At what pressure does InCuAg2 (P3m1) reach a density of 10.05 g/cm³, within 0.03 g/cm³? I worked it out with PBEsol calculations in GPAW 26.7.0. My runs are limited to 0, 2, 4 and 6 GPa, with nothing in between.

First I tried 4 GPa. That gives 9.91 g/cm³.

At this point the value is too low. Since pressure raises the density, I moved to 6 GPa, which gave 10.07 g/cm³. That falls inside the tolerance, and the search took two runs in total.